Crystals of space group C2/m screened for a target electronic permittivity

We look for a crystal with an electronic permittivity of 2.632, within 0.060, among 10 crystals of space group C2/m. Candidates are calculated one at a time with r2SCAN, using the unnamed code.

From earlier calculations, the minimum direct gap is already known for each candidate. The values are as follows.

```
candidate  minimum direct gap (eV)
Sr4SnPbO8                     2.70
Na2CO3                        4.88
NbAlO4                        4.27
Ca2LaTaO6                     4.15
In2Ge2O7                      2.75
MgP2O6                        6.13
ZrO2                          5.19
Y2C3N6                        2.97
Al2O3                         5.86
Y2InCu3O6                     2.18
```

Earlier results for crystals of space group C2/m show that those with a larger minimum direct gap mostly have a lower electronic permittivity. This guides the choice of candidates.

The first candidate is Ca2LaTaO6, and its electronic permittivity comes out at 4.116. This is too high, so the next candidate has a larger minimum direct gap: MgP2O6, whose minimum direct gap is 6.13 eV. It gives 2.658. This meets the target: MgP2O6 gives 2.658. In total, two runs were needed.